Which of 15 films that contain titanium has a density of states near the Fermi level of 1.437 states/eV per atom, within 0.040 states/eV per atom? The density of states near the Fermi level is calculated for one candidate at a time with PBEsol in VASP 6.6.1.

For each candidate, the mean nearest-neighbour distance is known from earlier calculations. The values follow.

| candidate | crystal structure | film | mean nearest-neighbour distance (Å) |
|---|---|---|---|
| HfTiNi2(001) | – | 8 Å, Ti at the surface | 2.447 |
| TiPt(100) | Pmma | 11.4 Å | 2.647 |
| TiAlNiRu(110) | P4mm | 6.4 Å | 2.491 |
| TiRu2(001) | I4_1/amd | 5.9 Å | 2.617 |
| TiN(001) | rock salt | 18.9 Å | 2.066 |
| ZrTiSi4(110) | C2/m | 10.5 Å | 2.483 |
| TiSiGe(010) | C2/c | 8.4 Å | 2.540 |
| Ti2ZnAg(110) | P4/mmm | 4.0 Å | 2.672 |
| HfTiAg(100) | I4mm | 4.6 Å | 2.736 |
| TiWO4(100) | Pmn2_1 | 7.1 Å | 1.878 |
| TiW2(11-20) | CdI2 type | 4.4 Å | 2.548 |
| TiTaSi2(11-20) | – | 7 Å, Si at the surface | 2.491 |
| Ti5NbN6(100) | C2/m | 6.4 Å | 2.059 |
| TiMoN2(11-20) | P-6m2 | 7.1 Å | 2.055 |
| ZrTiSi3Ge(100) | C2 | 8.7 Å | 2.527 |

Among films that contain titanium, those with a larger mean nearest-neighbour distance mostly have a higher density of states near the Fermi level. The search uses this as a guide. The first run is for TiPt(100). Its density of states near the Fermi level is 1.000 states/eV per atom. Below the target. The search turns to HfTiAg(100), whose mean nearest-neighbour distance is 2.736 Å, a larger value. Its result is 1.470 states/eV per atom. This crystal is the match. The search took two runs.